Tuning the uniaxial stress of CdS (zinc blende) by strain along [111] under uniaxial stress

The question is which strain along [111] under uniaxial stress brings the uniaxial stress of CdS (zinc blende) to 1.079 GPa, within 0.100 GPa. Each run uses PBEsol in Quantum ESPRESSO. Runs can be made at -1.5, -0.75, +0.75 and +1.5 % and at no other settings.

The search starts at −1.5 % and gets −1.005 GPa. It is known that more stretching needs more tensile stress. With the current value too low, the next setting is −0.75 %, giving −0.510 GPa.

On a straight line through the last two points, the target lies at about +1.66 %. A run at the nearest setting, +1.5 %, gives 1.051 GPa. This is within tolerance of the target, 1.079 GPa, and the search ends after three runs.